# Finding the biaxial strain in the (0001) plane that gives Mo2TeSeS2 (P3m1) the wanted density

For Mo2TeSeS2 (P3m1), the density should come to 6.785 g/cm³, within 0.020 g/cm³, and the task is to find the biaxial strain in the (0001) plane that does this. Calculations are made with LDA in VASP. The calculations can be set up at -2.4, -1.2, 0, +1.2 and +2.4 %, and at no other settings.

I start at 0 %, which gives 6.665 g/cm³.

So far the result is too low. It is known that stretching a crystal usually lowers its density. That points to −2.4 % as the next setting, and it gives 6.915 g/cm³.

A linear estimate from the last two points puts the target near −1.2 %. I run at −1.2 %, the closest setting, and get 6.788 g/cm³.

The result is within the tolerance, so no further runs are needed. The search took three runs in total.